At which share of In replaced by Al does the longitudinal speed of sound of InP (zinc blende) reach 4.630 km/s, within 0.200 km/s? Calculations with PBE+D4 in VASP 6.6.1 answer this. Only the values 0, 25, 50, 75 and 100 % can be sampled in the calculations.

At 25 %, the first run gives 5.225 km/s. Too high so far. To find the direction, a second run is made at 0 %, giving 4.756 km/s. This meets the target of 4.630 km/s within the tolerance. The search ends.